The aim is to find the share of Nb replaced by Hf at which the lattice parameter a of BaNbO3 (cubic perovskite) comes to 4.137 Å, within 0.003 Å, using PBEsol calculations in VASP. The accessible settings are limited to 0, 25, 50 and 75 %, and no intermediate values can be run.

The search starts at 25 %, which gives 4.100 Å.

To find the direction, a second run is made at 50 %, because the first value is too low. The result is 4.118 Å.

Next, a linear estimate through the last two runs gives about 76 %, so the run is made at 75 %, the nearest available. It gives 4.136 Å.

Here the result falls within the tolerance, which concludes the search.